The target is a density of 8.229 g/cm³ for TiNbPb2O6 (P4/mmm), with a tolerance of 0.008 g/cm³. The setting varied is the strain along [110] under uniaxial stress. Each run uses MACE-MPA-0 in MACE 0.3.16. Calculations could be carried out at -4.5, -3, -1.5 and 0 % and at no other settings.

The first run, at −1.5 %, gives 8.176 g/cm³. The result so far is too low. It is known that stretching a crystal usually lowers its density. The next run therefore uses −4.5 %. It gives 8.253 g/cm³. A linear estimate from the last two points puts the target near −3.6 %. We run at −3 %, the closest setting available. The result is 8.215 g/cm³. The search ends without a match. The target of 8.229 g/cm³ lies between the results for −4.5 % and −3 %. Neither result is within the tolerance. The best available setting is −3 %, which gives 8.215 g/cm³. Linear interpolation places the target near −3.6 %.